**Search over pressure for a prescribed lattice parameter a of ScAl2InN4 (P3m1)**

The aim is to find the pressure at which the lattice parameter a of ScAl2InN4 (P3m1) reaches 3.296 Å, within 0.003 Å. This is determined by calculations with PET-OMat-S in UPET. Calculations are available only at the following settings: 0, 3, 6 and 9 GPa.

At 0 GPa, the starting point, the calculation returns 3.334 Å. The present value is too high. As pressure usually shortens the lattice parameters, the appropriate next setting is 3 GPa. The calculation at this setting gives 3.313 Å.

A straight line through the last two runs reaches the target at about 5.4 GPa. The nearest available setting is 6 GPa, which gives 3.294 Å. This value agrees with the target of 3.296 Å within the tolerance, so no further run is required.